To find the biaxial strain in the (001) plane that gives ZnCd2WN4 (Pc) a band gap of 1.73 eV within 0.01 eV, I ran a series of r2SCAN calculations with VASP 6.6.1. I could run the calculations only at the following settings: -1.5, -0.75, 0, +0.75 and +1.5 %.

A first run at 0 % resulted in 1.80 eV. The value was too high. Since one run alone does not indicate the direction, a second run followed at −0.75 %, giving 1.83 eV. A straight line through the last two runs reaches the target at about +1.75 %. The nearest available setting is +1.5 %, and it gave 1.73 eV. This is within the tolerance, so the search ended there after three runs.